This section searches 9 crystals that contain mercury for one with a mean nearest-neighbour distance of 2.24 Å. A deviation of 0.01 Å is allowed. Each candidate is calculated separately with r2SCAN in VASP.

The mean atomic mass does not need to be calculated. The table lists it for every candidate.

| candidate | mean atomic mass (u) |
|---|---|
| HgP4 (P2_1/c) | 65 |
| MgHgSe2 (P-4m2) | 96 |
| Hg2GeSnAsP3 (P1) | 95 |
| ZnCd2HgSe4 (P3m1) | 101 |
| HgSb2O6 (P-31m) | 60 |
| CdHgS2 (Cm) | 94 |
| AlHgAsSe (R3m) | 95 |
| CdHgAs4 (P222_1) | 102 |
| Be3HgSe2S2 (Pmm2) | 56 |

The choice of candidate follows earlier results. For crystals that contain mercury, the mean atomic mass and the mean nearest-neighbour distance mostly rise together. The first candidate is CdHgS2. Its mean nearest-neighbour distance comes out as 2.55 Å. This result is too high. So the next candidate should have a lower mean atomic mass. I chose HgSb2O6, with a mean atomic mass of 60 u. It gives 2.04 Å. This result is too low. So the next candidate should have a higher mean atomic mass. I chose HgP4, with a mean atomic mass of 65 u. It gives 2.24 Å. The result lies within the tolerance. This crystal is the answer, found after three runs.